### Target mean nearest-neighbour distance within crystals of space group P6_3mc: candidate search

Among 13 crystals of space group P6_3mc, one with a mean nearest-neighbour distance of 2.81 Å within 0.03 Å is searched for. Each candidate is calculated in turn with PET-OMat-S using UPET.

For each candidate, the known mean atomic mass is given in the following table.

| candidate | mean atomic mass (u) |
|---|---|
| LiBeSb | 45.90 |
| Al5C3N | 20.55 |
| Zn3SeS2 | 56.54 |
| NbNiGe | 74.74 |
| AlGaInN3 | 42.26 |
| ZnSe | 72.18 |
| NaSnP | 57.56 |
| AlGa2Bi3 | 132.23 |
| CsTaSe3 | 110.15 |
| ZrHfVRe3 | 146.55 |
| AlIn3N4 | 53.43 |
| Cd2TeS | 96.12 |
| WN | 98.92 |

For crystals of space group P6_3mc, earlier calculations indicate that the mean nearest-neighbour distance is mostly larger where the mean atomic mass is higher. Candidates are selected with this in mind. The search starts with Cd2TeS, for which 2.65 Å is obtained. Too low. A higher mean atomic mass is chosen next, that of CsTaSe3 (110.15 u), which yields 2.74 Å. The linear estimate based on the last two results is a mean atomic mass of 121.06 u. AlGa2Bi3, with 132.23 u, is the closest candidate left, and 2.80 Å is obtained. This crystal is therefore the one that was sought, and the search ends.